## Finding the strain along [11-20] under uniaxial stress that gives YScIn2N4 (R-3m) a chosen minimum direct gap

At which strain along [11-20] under uniaxial stress does the minimum direct gap of YScIn2N4 (R-3m) come to 1.896 eV? The tolerance is 0.009 eV. To answer this, I ran PBEsol calculations in VASP. The set of possible settings is -4.5, -3, -1.5 and 0 %, and no others can be run.

I started at 0 %. This gives 1.919 eV.

A value above the target at the end of the range leaves only one direction open. The run with -1.5 % comes next and gives 1.890 eV.

The search ends here. The setting -1.5 % gives 1.890 eV, which meets the target.

Interpolation between the runs suggests that 1.896 eV is reached exactly at about -1.19 %.